Which of 15 crystals of space group Amm2 has a band gap of 0.40 eV, within 0.07 eV? To answer this, the candidates are calculated one at a time with LDA in GPAW 26.7.0.

Earlier calculations give the mean nearest-neighbour distance for every candidate. They are listed below.

| candidate | mean nearest-neighbour distance (Å) |
|---|---|
| WMoSi2Ge2 | 2.61 |
| Al2In4B2SbAs7 | 2.32 |
| B4SbP3 | 1.97 |
| Al2In2SbAs3 | 2.52 |
| ZnBe3O4 | 1.65 |
| Al5In3As8 | 2.47 |
| AlGa3AsP3 | 2.36 |
| VSbO5 | 1.81 |
| Ba2TiPbO6 | 2.11 |
| NbAlPb2O6 | 2.01 |
| PbTiO3 | 1.97 |
| B4BiP3 | 1.98 |
| SrCa3Zn2N4 | 2.03 |
| TiGeO3 | 1.85 |
| Al4Sb3P | 2.51 |

Earlier work on crystals of space group Amm2 gives a rule. A larger mean nearest-neighbour distance mostly means a smaller band gap. The search follows this rule.

The first candidate is NbAlPb2O6. Its band gap comes out as 1.66 eV. The result is too high. The next candidate is AlGa3AsP3, with a larger mean nearest-neighbour distance of 2.36 Å. It gives 1.18 eV. This lies above the target. A crystal with a larger mean nearest-neighbour distance is tried next: WMoSi2Ge2, at 2.61 Å. The result is 0.00 eV. A straight line through the last two results puts the target at a mean nearest-neighbour distance of about 2.53 Å. Of the candidates left, Al2In2SbAs3 comes nearest, at 2.52 Å. It gives 0.00 eV. The value is too low. So the search moves to a smaller mean nearest-neighbour distance. The next candidate is Al5In3As8 (2.47 Å), which gives 0.97 eV. The value is too high. So the search moves to a larger mean nearest-neighbour distance. The next candidate is Al4Sb3P (2.51 Å), which gives 0.38 eV. The value is close enough to 0.40 eV. This crystal is therefore the answer.